The question addressed here is which biaxial strain in the (10-10) plane yields a volume per atom of 12.06 Å³ for Li2TaNbO6 (R3), within 0.02 Å³. It is answered by MACE-MPA-0 calculations in MACE 0.3.16. Runs can be carried out at 0, +0.75, +1.5 and +2.25 % and at no other settings.

The initial run is performed at 0 % and gives 11.69 Å³. Because stretching a crystal usually gives it more volume, and the current value is too low, the search was moved to +0.75 %. There, 11.81 Å³ was obtained. A straight line through the last two results reaches the target at about +2.31 %. The nearest available setting, +2.25 %, gives 12.06 Å³. This is within the tolerance of the target, 12.06 Å³, and the search was ended after three runs.

The calculations discussed in this section are collected below, listed in the order in which they were made.

```
strain (%)  volume per atom (Å³)
0                          11.69
0.75                       11.81
2.25                       12.06
```